**The maximum zone-centre phonon frequency without LO shift of crystals of space group Fm-3m: a targeted search**

The aim is to find, among 11 crystals of space group Fm-3m, a crystal whose maximum zone-centre phonon frequency without LO shift is 224.97 cm⁻¹ to within 20.00 cm⁻¹. Candidates were calculated one after another using SevenNet-l3i5 in SevenNet. The table below gives, for each candidate, the mean nearest-neighbour distance obtained in earlier calculations.

| candidate | mean nearest-neighbour distance (Å) |
|---|---|
| Ru3Si | 2.6024 |
| K3Sb | 3.7160 |
| TaPb2SbO6 | 2.2231 |
| NbFe3 | 2.5615 |
| BaSrTa2O6 | 2.2198 |
| AlSn2BiO6 | 2.1214 |
| TaPb2AsO6 | 2.1953 |
| Cs2NaBiF6 | 2.4975 |
| TaPb2BiO6 | 2.2326 |
| AlPb2BiO6 | 2.1333 |
| MgGe2TeO6 | 2.0923 |

Earlier results for crystals of space group Fm-3m show that those with a larger mean nearest-neighbour distance mostly have a lower maximum zone-centre phonon frequency without LO shift. This tendency guides the choice of the next candidate.

1. Starting with BaSrTa2O6, the result is 698.74 cm⁻¹.
2. As the result exceeds the target, the search moves to a larger mean nearest-neighbour distance. The next candidate, Ru3Si (2.6024 Å), yields 225.60 cm⁻¹.

The result falls within the tolerance, so this crystal is the one that was looked for, and the search ends after two runs.